For GaAs (wurtzite), the aim was to find the pressure at which the minimum direct gap came to 0.612 eV, to within 0.030 eV. This was done by calculations with PBE, using GPAW 26.7.0. No settings other than 0, 1.5, 3, 4.5 and 6 GPa could be used for the runs.

At 0 GPa, the first calculation yielded 0.147 eV. A value that was too low came from the first run, which had used the outermost setting. This left settings on a single side, and the run with 1.5 GPa that came next gave 0.310 eV.

A straight line through the two most recent runs met the target at roughly 4.3 GPa. Since 4.5 GPa was the nearest available setting, it was taken next. It gave 0.603 eV. It fell within the tolerance, so the search stopped at this point.